For SrCaHf2O6 (P4/mmm), we search for the pressure that brings the minimum direct gap to 5.71 eV. A result within 0.01 eV counts as a match. The method is HSE06@PBE, and the program is GPAW. The crystal structures were relaxed with PBE before these calculations. The runs are limited to 0, 3, 6 and 12 GPa.

We start at 0 GPa. The result is 5.59 eV. The search started at one end of the range, and the result was too low. That leaves only the settings on one side. I chose 6 GPa for the next run. The result was 5.65 eV. A straight line through the last two runs reaches the target at about 12.0 GPa. The nearest setting we can use is 12 GPa. It gives 5.71 eV. This is within the tolerance of the target, so the search ends.